**Searching over biaxial strain in the (110) plane for a target in-plane stress in TiN (rock salt)**

Using PBE in VASP 6.6.1, I searched for the biaxial strain in the (110) plane that brings the in-plane stress of TiN (rock salt) to -6.26 GPa, within 1.00 GPa. Runs can be done at -1.5, -0.75, +0.75 and +1.5 % and at no other setting.

The search began at +1.5 %, with a result of 8.20 GPa. The current value is too high. More stretching needs more tensile stress, so I chose +0.75 % as the next setting. It gave 4.25 GPa. A straight line through the last two runs reaches the target at about -1.25 %. The nearest setting available is -1.5 %, and it gave -9.33 GPa. Drawing a straight line through the last two results, I expected the target near -0.99 %. The closest setting I could use was -0.75 %, which gave -4.54 GPa. This search ended without a match. -1.5 % and -0.75 % are next to each other among the available settings, and their results enclose -6.26 GPa, yet both fall outside the tolerance. I record -0.75 % as the closest, with -4.54 GPa. Interpolating linearly between them puts the target at about -1.02 %.